The problem is to find which of 13 crystals that contain silicon has a band gap of 3.857 eV, within 0.200 eV. The band gap is calculated with revPBE in Quantum ESPRESSO 7.5, for one candidate at a time. Earlier calculations provide the formation energy for every candidate. These values are collected below.

| candidate | structure | formation energy (eV/atom) |
|---|---|---|
| MgSiN2 | Pna2_1 | −1.0435 |
| SiO2 | P6_222 | −2.6816 |
| Hf6SiSnB | P-6 | −0.4719 |
| SiGeO4 | I-4 | −2.0977 |
| ZrNiRuSi2 | I-4m2 | −0.7677 |
| NiSi2 | fluorite | −0.3028 |
| MgSiN2 | I-42d | −1.0135 |
| CoSi | zinc blende | 0.4055 |
| SiO2 | P4_12_12 | −2.6981 |
| Si2GeC | P-4m2 | 0.3188 |
| Zr3Si | Cu3Au type | −0.3456 |
| MgSiN2 | R-3m | −0.7370 |
| TiSiO4 | I-4 | −2.8360 |

Among crystals that contain silicon, a higher formation energy has mostly gone together with a smaller band gap in earlier results. We use this tendency to choose among the candidates.

We begin with NiSi2, for which the calculation gives 0.000 eV. This is too low, so a crystal with a lower formation energy is taken next: SiGeO4, with a formation energy of −2.0977 eV/atom. It gives 4.689 eV. Too high a value calls for a higher formation energy. The next candidate is MgSiN2 (Pna2_1), at −1.0435 eV/atom, and it yields 3.976 eV. This meets the requirement, and the search is complete after three runs.